**Crystals that contain antimony: finding a crystal by its formation energy**

Which of these 10 crystals that contain antimony reaches a formation energy of -0.1008 eV/atom? A miss of up to 0.0100 eV/atom is allowed. We compute the formation energy of one candidate after another, using r2SCAN in the unnamed plane-wave code.

For each candidate we already have the mean atomic mass:

```json
[
  {"candidate": "Al2Ga3Sb4As (Imm2)", "mean atomic mass (u)": 82.51},
  {"candidate": "GeBiSbTe4 (P2)", "mean atomic mass (u)": 130.54},
  {"candidate": "AuPd2SnSb (P3m1)", "mean atomic mass (u)": 130.06},
  {"candidate": "CuSnSb (Pmn2_1)", "mean atomic mass (u)": 101.34},
  {"candidate": "GeSb2Te2S2 (Imm2)", "mean atomic mass (u)": 90.78},
  {"candidate": "In4SbAs2P (Cmmm)", "mean atomic mass (u)": 95.23},
  {"candidate": "Pt7Sb (Fm-3m)", "mean atomic mass (u)": 185.92},
  {"candidate": "Al3InSb4 (R3m)", "mean atomic mass (u)": 85.35},
  {"candidate": "Cu2BiSbS4 (Pmn2_1)", "mean atomic mass (u)": 73.26},
  {"candidate": "Al5InSbAs3P2 (P1)", "mean atomic mass (u)": 54.85}
]
```

In crystals that contain antimony, mean atomic mass and formation energy mostly move together. Those with a higher mean atomic mass tend to have a higher formation energy. We choose with this in mind. The first candidate is Cu2BiSbS4. Its formation energy comes out at -0.3567 eV/atom. This is below the target. Next comes AuPd2SnSb, whose mean atomic mass is higher: 130.06 u. It gives -0.2898 eV/atom. The result is below the target. We move to Pt7Sb, with a higher mean atomic mass of 185.92 u. Its result is -0.0985 eV/atom. That is the crystal we wanted. It took three runs.